Choosing the strain along [1-100] under uniaxial stress for a target maximum zone-centre phonon frequency without LO shift in AlP (wurtzite)

For AlP (wurtzite), we search for the strain along [1-100] under uniaxial stress that gives a maximum zone-centre phonon frequency without LO shift of 420.0 cm⁻¹, with a tolerance of 0.4 cm⁻¹. The calculations use PBE in VASP 6.6.1. The available settings are 0, +1, +2 and +3 %. Nothing in between can be computed.

The first setting is +1 %, which gives 422.6 cm⁻¹. The value is above the target, but from a single run we cannot tell the direction. A second run at 0 % gives 425.4 cm⁻¹. From the last two runs, a linear estimate puts the target at roughly +1.9 %. We run at +2 %, as close as we can get, and obtain 420.1 cm⁻¹. This value is close enough to the target, and we stop after three runs.